**Which share of Hf replaced by Zr gives Hf3WO8 (P-4m2) the wanted volume per atom**

Question: which share of Hf replaced by Zr brings the volume per atom of Hf3WO8 (P-4m2) to 11.00 Å³, within 0.01 Å³? Method: PET-OMat-S in UPET. No setting other than 0, 33.3, 66.7 and 100 % is open for a run.

The first run, at 66.7 %, gives 11.15 Å³. This is too high. One run does not show which way to go, so a second run is made at 100 %. It gives 11.23 Å³. By a straight line through the last two results, the target lies at about 4 %. 0 % is the nearest setting that can be used. It gives 11.01 Å³. The search ends here, after three runs. The result is within the tolerance.